This part of the data set asks at which biaxial strain in the (110) plane the mean nearest-neighbour distance of BaAg2O2 (I4_1/amd) reaches 2.1668 Å, within 0.0008 Å. The answer comes from calculations with PBEsol in VASP 6.6.1. The settings covered by the runs are -0.5, 0, +0.5 and +1 %. No other settings can be checked with this data.

The first run, at +1 %, gives 2.1720 Å. The current value is too high, and stretching a crystal usually moves its atoms apart. The search therefore moves to 0 %, which gives 2.1610 Å. Following a straight line through the two most recent runs, the target would be met at roughly +0.53 %. At +0.5 %, the nearest setting, the result is 2.1665 Å. The result is within the tolerance, so the search stops here.